Finding the biaxial strain in the (001) plane at which TiNbMo2 (Imm2) reaches a target volume per atom

To locate the biaxial strain in the (001) plane at which TiNbMo2 (Imm2) attains a volume per atom of 16.19 Å³ within 0.02 Å³, we performed PBEsol calculations in VASP at several settings. The setup permits computations at 0, +0.8, +1.6 and +2.4 %, and no further settings are included in the series.

The search opens with a run at 0 %, which gives 15.88 Å³.

As the current result is too low and stretching a crystal usually gives it more volume, the search continues on the side this indicates, with +1.6 %. That run gives 16.10 Å³.

A straight line through the last two runs reaches the target at about +2.25 %. The nearest available setting is +2.4 %, and there the calculation gives 16.19 Å³.

The result therefore agrees with the target of 16.19 Å³ within the tolerance, and no further runs are needed.

The runs described above are listed in the table below in the order in which they were carried out.

```
strain (%)  volume per atom (Å³)
0                          15.88
1.6                        16.10
2.4                        16.19
```